The strain along [001] under uniaxial stress at which Al2CuAg (Pmm2) reaches a given density

To find the strain along [001] under uniaxial stress at which Al2CuAg (Pmm2) has a density of 6.203 g/cm³ (within 0.005 g/cm³), calculations were run with r2SCAN using VASP. Within this data set, results can only be looked up at 0, +1.5, +3 and +4.5 %.

At 0 %, the first calculation gives 6.299 g/cm³.

The value so far is too high. Since stretching a crystal usually lowers its density, the next run uses +1.5 %, which gives 6.263 g/cm³.

From a straight line through the last two points, the target lies at about +4.0 %. The run at +4.5 %, which is closest to that, gives 6.201 g/cm³.

This is within the tolerance, and the search ends after three runs.